Screening crystals that contain nickel by density

Among 12 crystals that contain nickel, one with a density of 9.208 g/cm³ within 0.200 g/cm³ is the goal. We compute the density candidate by candidate with PBE in VASP. Each candidate's mean atomic mass is known in advance, as the following table shows.

| candidate | mean atomic mass (u) |
|---|---|
| Al3Ni2Cu2 (C2/m) | 46 |
| Al2CoNiRu2 (Cmmm) | 62 |
| NiRu2Si6 (I4/mmm) | 48 |
| HfNi5 (F-43m) | 79 |
| AlNiCu2 (P2/m) | 53 |
| NiWO4 (P2/c) | 51 |
| YTiCoNi (Pmc2_1) | 64 |
| InFeCo4NiSb (R3m) | 73 |
| Co3Ni3Cu2 (R-3m) | 60 |
| NiCu5O8 (R-3m) | 36 |
| NiCu (P4/mmm) | 61 |
| Sr3Ni2O5 (Immm) | 46 |

The search draws on a trend among crystals that contain nickel: in earlier results, those with a higher mean atomic mass mostly show a higher density.

For the first candidate, NiCu, the calculation gives 8.941 g/cm³.

The value lies below the target, and YTiCoNi, with a higher mean atomic mass of 64 u, comes next. The calculation yields 6.271 g/cm³.

The result for YTiCoNi runs against the rule of thumb and moves away from the target. Since the mean atomic mass is not the whole story, the search carries on. To raise the result, the next candidate is HfNi5, whose mean atomic mass of 79 u is higher. It gives 10.535 g/cm³.

From the last two results, a linear estimate places the target at a mean atomic mass of about 74 u. We choose InFeCo4NiSb, whose mean atomic mass of 73 u is nearest, and obtain 9.219 g/cm³.

This meets the target of 9.208 g/cm³, so this crystal is the one sought.